The goal is a maximum zone-centre phonon frequency without LO shift of 705 cm⁻¹ for AlN (wurtzite), within 1 cm⁻¹. We look for the strain along [0001] under uniaxial stress that gives it. The runs use PBEsol in VASP 6.6.1. The catch is that runs exist for -1, 0, +1 and +2 % and for nothing in between.

Start with 0 %. The value comes out at 715 cm⁻¹. The value is above the target. We do not yet know the direction, so the next run is at +2 %. That gives 701 cm⁻¹. Use the last two points for a linear estimate. That gives about +1.4 %. The available setting nearest to it is +1 %, with 708 cm⁻¹. So no available setting meets the target of 705 cm⁻¹. The neighbours +1 % and +2 % bracket it. Both results miss the tolerance. The nearer one is +1 %, giving 708 cm⁻¹. A linear estimate puts the target at about +1.4 %.

All the runs are collected in the table that follows. The order is the order in which they were made.

| strain (%) | max. phonon at Γ, no LO shift (cm⁻¹) |
|---|---|
| 0 | 715 |
| 2 | 701 |
| 1 | 708 |